This run series determines the share of In replaced by Ga at which the effective hole mass of AlIn5N6 (P31m) reaches 0.419 mₑ, within 0.008 mₑ. Each run is a PBE calculation in CP2K 2026.2. Runs are possible only at the following settings: 40, 60, 80 and 100 %.

A first calculation is made at 40 %. It returns 0.288 mₑ. An extreme setting was used first. Its result is too low. This leaves the settings on one side only. The workflow selects 80 % from them and obtains 0.423 mₑ. This value lies within the tolerance. The search is complete after two runs.